Among 11 crystals that contain molybdenum, we looked for a crystal whose minimum direct gap came to 1.71 eV, to within 0.02 eV, running HSE06@PBE in GPAW for one candidate at a time. All the crystal structures had been relaxed beforehand with PBE+D3(BJ), and those were the structures the calculations used.

The mean atomic mass of every candidate was already known and was listed as follows.

| candidate | mean atomic mass (u) |
|---|---|
| MoSeS (C2/m) | 68.99 |
| Mo2Se3S (P2_1/m) | 76.81 |
| WMoSe4 (Pmmn) | 99.28 |
| Mo2TeSe3 (Pmn2_1) | 92.74 |
| W2Mo2Se5S3 (Pm) | 87.55 |
| W3MoTe2Se6 (Pmm2) | 114.71 |
| Mo2SeS3 (Pmm2) | 61.18 |
| Mo2SeS3 (Cm) | 61.18 |
| Mo2SeS3 (P-6m2) | 61.18 |
| WMo3Se3S5 (Cm) | 72.41 |
| Mo4Se5S3 (Cm) | 72.90 |

We relied on a trend from earlier results for crystals that contain molybdenum: a higher mean atomic mass mostly came with a smaller minimum direct gap.

First up was Mo2Se3S. Its minimum direct gap was 1.56 eV.

The value was too low. Next came Mo2SeS3 (Pmm2), a crystal with a lower mean atomic mass (61.18 u), and it gave 1.71 eV.

That matched 1.71 eV, which made this the crystal we had been after.